To find the biaxial strain in the (100) plane that gives Zn2Be (Amm2) a strain normal to the plane of 0.7 % (within 0.1 %), we ran a series of PBE calculations in VASP. For this question, the choice is limited to -1, -0.5, +0.5 and +1 %, since those are the only settings at which runs are possible.

Run 1 is at +0.5 % and yields −0.3 %. The current value is too low, and a crystal that is stretched in a plane usually gets thinner across it. This points to −1 % as the next setting. The run gives 0.8 %. This falls inside the tolerance, so no further runs are needed. In total the search took two runs.